We search 10 crystals of space group Cm that contain nitrogen for one with a band gap of 2.50 eV within 0.08 eV, calculating band gap with r2SCAN+D3(BJ) in GPAW for one candidate at a time. Input structures were relaxed with PBE in a separate step. For guidance, the already known mean atomic mass of the candidates is tabulated below.

```json
[
  {"candidate": "AlGa4InN6", "mean atomic mass (u)": 42.1},
  {"candidate": "AlIn5P2N4", "mean atomic mass (u)": 59.9},
  {"candidate": "Al2Ga2P3N", "mean atomic mass (u)": 37.5},
  {"candidate": "Al2Ga3InN6", "mean atomic mass (u)": 38.5},
  {"candidate": "Al5InN6", "mean atomic mass (u)": 27.8},
  {"candidate": "Al2Ga2As2PN", "mean atomic mass (u)": 48.5},
  {"candidate": "Al4GaInN6", "mean atomic mass (u)": 31.4},
  {"candidate": "Ga3AlN4", "mean atomic mass (u)": 36.5},
  {"candidate": "Ga2InN3", "mean atomic mass (u)": 49.4},
  {"candidate": "Al2InN3", "mean atomic mass (u)": 35.1}
]
```

Among crystals of space group Cm that contain nitrogen, previous calculations indicate that those with a higher mean atomic mass mostly have a smaller band gap, which is used to select the next candidate.

Initial candidate: Al2Ga2P3N, with 1.39 eV. The result is too low. Next is a crystal with a lower mean atomic mass: Al4GaInN6, with 31.4 u. It gives 2.80 eV. From a linear fit to the last two results, the target corresponds to a mean atomic mass near 32.7 u. Al2InN3, at 35.1 u, is calculated next: 2.26 eV. The search concludes with a negative result. From the values obtained and the guiding rule, the mean atomic mass of the sought crystal is bounded by 31.4 u and 35.1 u. No untried candidate falls between these bounds. The closest result, 2.26 eV, was obtained for Al2InN3, after three runs in total.